### Setting the biaxial strain in the (110) plane to obtain a given strain normal to the plane for AlBN2 (P-4m2)

Using PET-OMat-S in UPET, we determine the biaxial strain in the (110) plane at which AlBN2 (P-4m2) attains a strain normal to the plane of -1.25 %, to within 0.20 %. We compute this quantity only at -3, -1.5, +1.5 and +3 %.

We start at +3 % and obtain -2.52 %.

The value so far is too low. Since a crystal that is stretched in a plane usually gets thinner across it, the next run uses -1.5 %, which gives 1.15 %.

From a linear estimate, the target lies at about +1.4 %. The nearest setting we can use is +1.5 %, and it yields -1.21 %.

With this value inside the tolerance around the target of -1.25 %, the search concludes.